The task is to find, among 9 films that contain tellurium, a crystal with a work function of 4.2 eV, give or take 0.1 eV. Calculations with PBEsol, carried out in CP2K, are made for one candidate after another.

From earlier calculations, we know the mean nearest-neighbour distance of each candidate. The values are collected in the table below.

| candidate | crystal structure | film | mean nearest-neighbour distance (Å) |
|---|---|---|---|
| PtTeSe(11-20) | P3m1 | 9.8 Å | 2.51 |
| NiCuTeS(10-10) | – | 7 Å, S at the surface | 2.49 |
| CdPbTe2(11-20) | R-3m | 6.6 Å | 2.94 |
| SnPbTeS(100) | Pmmn | 6.5 Å | 2.87 |
| GeSb2Te2Se2(10-11) | R-3m | 3.5 Å | 2.78 |
| NiCuTe2(10-10) | – | 7 Å, Te at the surface | 2.58 |
| CdGeTe2(100) | – | 12 Å, Cd at the surface | 2.91 |
| NiCuTeSe(10-10) | – | 7 Å, Se at the surface | 2.53 |
| PdTe(11-20) | NiAs type | 10.4 Å | 2.73 |

The choice of candidates is guided by what earlier results show for films that contain tellurium, namely that those with a larger mean nearest-neighbour distance mostly have a smaller work function. Our first calculation is for NiCuTeS(10-10), and it returns a work function of 5.3 eV. Since the value lies above the target, we turn to a crystal with a larger mean nearest-neighbour distance, namely CdPbTe2(11-20) with 2.94 Å, and obtain 4.2 eV. This crystal is therefore the one the search was looking for.